# Finding the strain along the line at right angles to a shortest lattice vector under uniaxial stress that gives W3MoS8 (single layer) a chosen electron affinity

We want the strain along the line at right angles to a shortest lattice vector under uniaxial stress that brings the electron affinity of W3MoS8 (single layer) to 3.596 eV. A deviation of up to 0.009 eV is accepted. The runs use HSE06@PBE, in GPAW 26.7.0. Structural relaxation was done first, with PBEsol, not with the method used for the values here. Bear in mind that the runs are limited to -2, -1, 0, +1 and +2 %.

The first run is at 0 %. It gives 3.532 eV.

That is too low. One run cannot show which way to go, so we try a second setting, at -1 %. It gives 3.490 eV.

The value moved away from the target. So we go the other way, to +1 %. This gives 3.591 eV.

That is close enough to 3.596 eV. The search stops after three runs.